Using PBE in Quantum ESPRESSO 7.5, we search for the strain along [001] under uniaxial stress that brings the density of states near the Fermi level of IrRuSi2 (P4/mmm) to 0.76 states/eV per atom, accepting any result within 0.01 states/eV per atom. The available settings are -1.5, 0, +1.5 and +3 %, and any answer must come from this list.

Our first calculation was done at 0 %. It gives 0.67 states/eV per atom.

The value is below the target. With only one point we cannot yet see the direction, so the next run was at +1.5 %, giving 0.76 states/eV per atom.

The value is within the tolerance, and we stopped the search at this point, after two runs in total.